Screening crystals of space group R-3 for a given band gap

The goal is a crystal with a band gap of 0.969 eV. A deviation of up to 0.200 eV is accepted. There are 13 crystals of space group R-3 to choose from. We calculate them one by one with PBEsol in VASP. For each candidate, the mean nearest-neighbour distance is known from earlier work. The table collects these results.

```
candidate   mean nearest-neighbour distance (Å)
AlGaIn2O6                                1.9590
CsAsF6                                   1.9321
Ba2SrRuSe6                               2.6783
TiFeBi2O6                                2.0582
RbAsF6                                   1.9137
La2TeO6                                  2.0288
WMo6                                     2.7135
KAsF6                                    1.9019
InMo6Se8                                 2.5476
MgMnO3                                   1.9075
La2InFeO6                                2.0909
LaSn2BiO6                                2.1841
Ti3NiS6                                  2.3494
```

Earlier work on crystals of space group R-3 shows a trend. A larger mean nearest-neighbour distance mostly comes with a smaller band gap. The next candidate is chosen with this in mind.

For InMo6Se8, the first candidate, the band gap is 0.000 eV. Since the result is too low, LaSn2BiO6 comes next. Its mean nearest-neighbour distance of 2.1841 Å is smaller. The calculation gives 1.094 eV. This is the crystal that was looked for. The search took two runs.